# Which of the crystals of space group P3m1 has the elastic constant C44 we want

The question was which of 13 crystals of space group P3m1 comes to an elastic constant C44 of 31.3 GPa, within 5.0 GPa. I calculated the elastic constant C44 one candidate at a time with PBEsol in the unnamed code. For each candidate, the volume per atom is known from earlier calculations. Here they are:

```json
[
  {"candidate": "ZrHfNb2N4", "volume per atom (Å³)": 10.989},
  {"candidate": "Hg4TeSe2S", "volume per atom (Å³)": 29.317},
  {"candidate": "TiMoSi", "volume per atom (Å³)": 15.526},
  {"candidate": "TiRuMo2N4", "volume per atom (Å³)": 9.680},
  {"candidate": "Zn5HgTe5S", "volume per atom (Å³)": 27.449},
  {"candidate": "SrCdSnH2", "volume per atom (Å³)": 18.400},
  {"candidate": "Si3Ge3Sn2", "volume per atom (Å³)": 24.433},
  {"candidate": "Ge7C", "volume per atom (Å³)": 20.047},
  {"candidate": "MgCd5Te3Se3", "volume per atom (Å³)": 30.806},
  {"candidate": "HgCdSe2", "volume per atom (Å³)": 28.505},
  {"candidate": "Ga5InP6", "volume per atom (Å³)": 20.942},
  {"candidate": "HfTi3Al2C2", "volume per atom (Å³)": 14.319},
  {"candidate": "Al3CoAg", "volume per atom (Å³)": 15.113}
]
```

Since earlier results for crystals of space group P3m1 show that a larger volume per atom mostly comes with a lower elastic constant C44, I let this guide the choice.

1. To begin with I took HfTi3Al2C2, which gave 112.2 GPa.
2. That is too high, so next I took a crystal with a larger volume per atom: Zn5HgTe5S, whose volume per atom is 27.449 Å³. It gave 17.9 GPa.
3. From a straight line through the last two results I estimated a volume per atom of about 25.583 Å³, and Si3Ge3Sn2, at 24.433 Å³, was the closest one still untried. Its result was 33.5 GPa.

That matches 31.3 GPa, so this crystal is the one the search was after.